**Which pressure brings the change in volume per atom of MgSn5O6 (P4mm) to a set value?**

You vary the pressure for MgSn5O6 (P4mm) until its change in volume per atom comes to −5.7 % within 0.4 %. The calculations run in VASP with PBE+D3(BJ). Only the settings 2, 4, 6 and 8 GPa are available for runs.

You start at 4 GPa and obtain −9.3 %. That is too low, and one run does not show which way to go, so the second run uses 6 GPa. It gives −12.2 %. The last two runs, joined by a straight line, suggest about 1.5 GPa. The closest available choice is 2 GPa, and it yields −5.6 %. This lies within the tolerance, so the search stops.